Calculations with PBEsol in VASP tell us at which strain along [1-100] under uniaxial stress the mean nearest-neighbour distance of Al4C3 (R-3m) equals 1.9509 Å within 0.0010 Å. Only the settings -4.5, -3, -1.5 and 0 % are available for a run, and the search stays within them.

We start at -1.5 % and obtain 1.9582 Å. At this point the value is too high. The next run uses -3 %, because stretching a crystal usually moves its atoms apart, and it gives 1.9512 Å. This lies within the tolerance, so the search stops after two runs.